## Dependence of the minimum direct gap of AlGaF6 (R-3) on the biaxial strain in the (0001) plane

For AlGaF6 (R-3), the biaxial strain in the (0001) plane is varied until the calculated minimum direct gap equals 5.637 eV within 0.008 eV. All runs use PBEsol in ABINIT 10.8.3. The crystal structures were relaxed beforehand with a different method, PBE. Calculations are available only at the settings 0, +0.75, +1.5 and +2.25 %.

The first run, at 0 %, gives 5.688 eV. First run: extreme setting, value too high. Only the settings on one side remain, so +1.5 % comes next. Result: 5.584 eV. A straight line fitted to the previous two runs crosses the target at about +0.74 %. The next calculation uses the closest available setting, +0.75 %, and yields 5.638 eV. At +0.75 %, the value of 5.638 eV lies within the tolerance, so +0.75 % is the answer. In total, three runs were needed.